TaVSiC (R3m): the biaxial strain in the (0001) plane that gives a volume per atom of 13.142 Å³ within 0.020 Å³ is sought. Each run uses MACE-MPA-0 in MACE. The grid of settings is fixed at -1.2, 0, +1.2 and +2.4 %, so every run has to use one of these.

The starting run, at 0 %, yields 13.011 Å³.

As stretching a crystal usually gives it more volume, a value that is too low calls for a step toward +1.2 %. That run gives 13.146 Å³.

That meets the target of 13.142 Å³ within tolerance. Search closed after two runs.

Interpolated setting for exactly 13.142 Å³: about +1.16 %.